For ZrTiPb2O6 (P4/mmm), the pressure is varied until the mean nearest-neighbour distance equals 2.1245 Å within 0.0008 Å. All runs use PBEsol in VASP 6.6.1. No settings other than 0, 1.5, 3 and 4.5 GPa are available for runs.

The search begins at 0 GPa, which gives 2.1399 Å. So far the result is too high. It is known that pressure usually brings the atoms closer together. The next setting was therefore 3 GPa, which gave 2.1294 Å. A linear estimate from the last two runs puts the target near 4.4 GPa. The closest setting available is 4.5 GPa, which gives 2.1244 Å. The target is reached within the tolerance, and the search is stopped.